Here, 11 crystals of four elements are candidates for a minimum direct gap of 2.92 eV, with a tolerance of 0.10 eV. Their minimum direct gaps are calculated singly with PBEsol, run in GPAW, until one fits. Each candidate's formation energy is known from earlier work of this kind and is shown in the following table.

| candidate | structure | formation energy (eV/atom) |
|---|---|---|
| LaLuAl2O6 | Fm-3m | -3.2425 |
| Cd4SiGeO8 | P3m1 | -1.5526 |
| ZrTiCd2O6 | R3 | -2.3615 |
| ZrSn2Pb3O9 | Cm | -1.8383 |
| Sc2GeSnO7 | Cm | -2.5244 |
| LiIn2AgSe4 | I-4 | -0.6054 |
| ZnCd3SeS3 | P3m1 | -0.6272 |
| ZrTiGe2O6 | Fm-3m | -2.0799 |
| CaCdC2O6 | R-3 | -1.8749 |
| ZnIn4CdSe8 | C2 | -0.5420 |
| ZrSi4GeO12 | C2 | -2.6376 |

Previous results for crystals of four elements reveal that the formation energy and the minimum direct gap tend to move in opposite directions, those with a higher formation energy mostly having a smaller minimum direct gap. This helps to narrow the search. Calculated first, ZnIn4CdSe8 has a minimum direct gap of 0.76 eV. Since the value is too low, the next candidate should have a lower formation energy. ZrSn2Pb3O9, with -1.8383 eV/atom, gives 2.97 eV. This crystal fulfils the requirement, and no further candidates need to be examined.